The pressure required for a given mean nearest-neighbour distance of TlPbI2Br (Pmmm)

Calculations with r2SCAN in VASP 6.6.1 are used to find the pressure at which the mean nearest-neighbour distance of TlPbI2Br (Pmmm) comes to 3.20 Å, allowing a deviation of 0.01 Å. Only the settings 0, 0.5, 1, 1.5 and 2 GPa are accessible to calculation.

The first run, at 0 GPa, gives 3.26 Å.

The next run uses 0.5 GPa and gives 3.24 Å. This setting was chosen because the value so far was too high, and pressure usually brings the atoms closer together.

Drawing a straight line through the two most recent results, one expects the target at roughly 1.50 GPa. At 1.5 GPa, the nearest setting to this, the value is 3.20 Å.

This result agrees with the target of 3.20 Å within the tolerance, and the search ends after three runs.